# Setting the band gap of La2Br3Cl3 (Pm) by shear strain between [010] and [001]

At which shear strain between [010] and [001] does the band gap of La2Br3Cl3 (Pm) reach 5.701 eV, within 0.009 eV? Calculations with PBE0 in Quantum ESPRESSO answer this question. All calculations use structures relaxed beforehand with PBEsol. For this search, the permitted settings are 0, +1.8, +3.6 and +5.4 % and no others.

A first run at +3.6 % results in 5.677 eV. Since the value is too low and the direction is not yet known, a second run follows at +5.4 %, giving 5.625 eV. Since the last step moved away from the target, the search turns to +1.8 % on the other side, which gives 5.722 eV. Here no available setting meets the tolerance. The target of 5.701 eV falls between the results for the adjacent settings +1.8 % and +3.6 %. The closest result is 5.722 eV, from +1.8 %. On a straight line between the two, the target would lie at about +2.6 %.